We searched for the biaxial strain in the (100) plane that brought the density of InAlSb2 (Cm) to 6.11 g/cm³, within 0.01 g/cm³, using PBE calculations performed with VASP 6.6.1. The grid of settings comprised -1, -0.5, 0, +0.5 and +1 % only.

The search began at 0 %, where the value was 6.15 g/cm³.

The run so far had given a value that was too high. The next setting, +0.5 %, was taken on the side indicated because stretching a crystal usually lowers its density. It yielded 6.11 g/cm³.

This was within the tolerance, and the search ended.